# Band gap of Cs2LiYCl6 (Fm-3m) as a function of pressure

The aim is to find the pressure at which the band gap of Cs2LiYCl6 (Fm-3m) reaches 4.821 eV, within 0.006 eV. This is determined by calculations with PBE in the unnamed plane-wave code. Results may be obtained at 0, 1.5, 3 and 6 GPa, but not at intermediate or other settings.

A first calculation at 0 GPa gives a value of 4.944 eV. At the limit of the range the value obtained was higher than required. The search therefore moves inward to 3 GPa, for which the calculation gives 4.878 eV. The straight line through the two most recent points crosses the target at about 5.6 GPa. A run at 6 GPa, the nearest available setting, gives 4.822 eV. This result lies within the tolerance, and the search ended.